Among 11 crystals of space group I4mm, we seek one whose density of states near the Fermi level is 0.55 states/eV per atom, to within 0.02 states/eV per atom. Each candidate is calculated in turn with rSCAN, using VASP. Before these calculations, the structures were relaxed with a different method, PBE. For all candidates, the mean atomic mass is known in advance. The values are as follows.

| candidate | mean atomic mass (u) |
|---|---|
| TiCuPbO4 | 54.7 |
| NiCuRh | 75.0 |
| Al3NiRu | 48.1 |
| KLaWO4 | 60.8 |
| ZrWSe5 | 95.7 |
| NaLaIrO4 | 59.7 |
| CsLaIrO4 | 75.4 |
| RbLaIrO4 | 68.7 |
| KLaIrO4 | 62.0 |
| GaIn4As4P | 86.0 |
| KLaMoO4 | 48.3 |

Among crystals of space group I4mm, a higher mean atomic mass has mostly gone together with a higher density of states near the Fermi level in earlier results. We use this tendency to choose among the candidates. Starting with KLaWO4, we obtain 0.38 states/eV per atom. The result falls short of the target. We therefore turn to NiCuRh, whose mean atomic mass is higher at 75.0 u, and obtain 0.94 states/eV per atom. The last two results suggest, on a straight line, a mean atomic mass of about 65.1 u. We therefore calculate KLaIrO4, whose mean atomic mass of 62.0 u is the closest remaining, and obtain 0.54 states/eV per atom. This meets the requirement, and the search is complete after three runs.